The work function is to be 5.47 eV, within 0.04 eV, for one of 9 sheets that contain tantalum. Candidates are calculated singly with PBE, using VASP. For reference, earlier calculations provide the mean nearest-neighbour distance of every candidate:

<table>
<tr><th>candidate</th><th>mean nearest-neighbour distance (Å)</th></tr>
<tr><td>Ta2NiSe5</td><td>2.481</td></tr>
<tr><td>Ta2PdSe2S4</td><td>2.450</td></tr>
<tr><td>ZrTaSnSe4S2</td><td>2.583</td></tr>
<tr><td>TaWSe4</td><td>2.584</td></tr>
<tr><td>Ta4MoS10</td><td>2.458</td></tr>
<tr><td>ZrTaMoTe6</td><td>2.797</td></tr>
<tr><td>TaWO4</td><td>2.058</td></tr>
<tr><td>ZrTaSnSe5S</td><td>2.621</td></tr>
<tr><td>TaWS4</td><td>2.436</td></tr>
</table>

Earlier results suggest that, for sheets that contain tantalum, a larger mean nearest-neighbour distance usually comes with a smaller work function, so we choose accordingly.

The calculation for Ta4MoS10, taken first, gives 5.86 eV.

Since the value exceeds the target, we choose a larger mean nearest-neighbour distance: ZrTaSnSe4S2 (2.583 Å), which gives 5.45 eV.

This is the crystal we were looking for, so the search ends here.